In this exercise, the minimum direct gap of 12 crystals of space group I-4m2 that contain selenium is calculated one candidate at a time, using HSE06 in VASP 6.6.1, until one comes within 0.10 eV of 3.26 eV. The crystal structures had been relaxed with PBEsol before these calculations were carried out.

For every candidate, the mean atomic mass is already known and is given in the following table.

| candidate | mean atomic mass (u) |
|---|---|
| Be4CdSe5 | 54 |
| MgHg2SeS2 | 95 |
| Hg5SeS4 | 121 |
| Cd2PbSe3 | 111 |
| Be5SeS4 | 25 |
| Zn5Se4S | 67 |
| Zn5SeS4 | 53 |
| Be2Hg3Se4S | 97 |
| Cd3Te2Se | 112 |
| Mg5SeS4 | 33 |
| ZnPb2SeS2 | 104 |
| ZnCd2Se3 | 88 |

To guide the choice, we rely on earlier results for crystals of space group I-4m2 that contain selenium: where the mean atomic mass is higher, the minimum direct gap is mostly smaller.

Our first candidate, ZnPb2SeS2, gives 1.23 eV. Too low. A lower mean atomic mass should help, so Zn5SeS4 is next, with a mean atomic mass of 53 u. It gives 3.16 eV. That is within the tolerance, so the search ends here after two runs.